Finding the biaxial strain in the (0001) plane that gives WN (WC type) the wanted Fermi velocity

I want to know at which biaxial strain in the (0001) plane the Fermi velocity of WN (WC type) comes to 6.866 ×10⁵ m/s, within 0.020 ×10⁵ m/s. To find out, I run PBE calculations in SIESTA. I can only run the calculation at the following settings: -1.6, -0.8, 0, +0.8 and +1.6 %.

A run at 0 % comes first, and it yields 6.924 ×10⁵ m/s. That is too high, and a single run does not tell me which way to go, so I make a second run at +0.8 %. It gives 6.876 ×10⁵ m/s. That meets the tolerance, and the search is complete.